Among 11 crystals of three elements, we want the one that reaches a band gap of 2.305 eV, within 0.200 eV. We compute the band gap with HISS in the unnamed code, one crystal after another. We take the crystal structures as relaxed beforehand with HSE06, and compute everything here on top of them.

For each candidate, the mean atomic mass is already known. Here it is:

```
candidate                  mean atomic mass (u)
Sr2TiO4 (I4/mmm)                          41.01
SrZrO3 (Imma)                             45.37
AgGaS2 (P3m1)                             60.43
Pb7Se2S5 (C2/m)                          126.33
LaAlO3 (cubic perovskite)                 42.78
CaMoO4 (I4_1/a)                           33.34
AlAgO2 (P6_3/mmc)                         41.71
YNbO4 (I4_1/a)                            40.97
Mg2Hg3Te5 (I-4m2)                        128.84
SrMg2As2 (P-3m1)                          57.21
SnPb6Te7 (R-3m)                          161.08
```

Among crystals of three elements, a higher mean atomic mass mostly goes with a smaller band gap, judging by earlier results. That guides our choice here.

We try CaMoO4 first and find 5.795 eV. Too high. We move to a higher mean atomic mass and take Pb7Se2S5, whose mean atomic mass is 126.33 u. It gives 0.980 eV. That lands too low. We choose AgGaS2, which has a lower mean atomic mass of 60.43 u, and get 2.208 eV. Here we find it: this is the crystal we are after.